The aim was to find the pressure at which the volume per atom of SiO2 (rutile) reached 7.589 Å³, within 0.007 Å³. Calculations with BKS in LAMMPS were used. Runs were possible only at 0, 2, 4 and 8 GPa.

The first run, at 0 GPa, gave 7.625 Å³.

It is known that pressure lowers the volume per atom. Because the current value was too high, 2 GPa was chosen next. It gave 7.589 Å³.

That met the target of 7.589 Å³ within the tolerance, which closed the search.